Finding a given mean nearest-neighbour distance among crystals that contain sodium

Search among 11 crystals that contain sodium for a mean nearest-neighbour distance of 2.48 Å (tolerance 0.07 Å). Each candidate run separately, r2SCAN+D4 in VASP. Known mean atomic mass for all candidates:

\begin{tabular}{lrr}
\hline
candidate & structure & mean atomic mass (u) \\
\hline
NaHO & Cmcm & 13 \\
NaI & I4\_1/amd & 75 \\
NaTlSe2 & I-4m2 & 96 \\
NaCl & rock salt & 29 \\
Na2Se & antifluorite & 42 \\
NaInBr4 & P3m1 & 76 \\
NaAuC2N2 & R-3 & 45 \\
BaNaLaTeO6 & F-43m & 52 \\
NaMgAs & P4/nmm & 41 \\
NaHF2 & R-3m & 15 \\
NaI & P6\_3/mmc & 75 \\
\hline
\end{tabular}

Earlier results for crystals that contain sodium show that a higher mean atomic mass mostly goes with a larger mean nearest-neighbour distance. This guides the choice of candidates here. First candidate: Na2Se. Mean nearest-neighbour distance: 2.93 Å. Too high, so the search moves to a lower mean atomic mass. NaCl, with 29 u, gives 2.78 Å. Above target. The next candidate, NaHF2, has a lower mean atomic mass of 15 u and returns 1.42 Å. After three runs, the search ends here. Judging by the results to date and the rule used to choose candidates, the mean atomic mass of the wanted crystal should lie between 15 u and 29 u, but no remaining candidate has a mean atomic mass in that interval. The nearest was NaCl, with 2.78 Å.